### Pressure and the effective hole mass of LaSc2SbO6 (R32)

At which pressure does the effective hole mass of LaSc2SbO6 (R32) reach 1.13 mₑ, within 0.04 mₑ? PBEsol calculations in SIESTA 5.4.2 are used to find out. Lattice parameters and atomic positions were fixed at the values from an r2SCAN relaxation. Runs are available only at 0, 4, 8, 12 and 16 GPa.

The first run, at 16 GPa, gives 1.01 mₑ. The starting run, at the edge of the range, returned a value below the target. This leaves settings on a single side. The run with 12 GPa follows and yields 1.13 mₑ. This meets the target of 1.13 mₑ within the allowed deviation. No further runs are needed.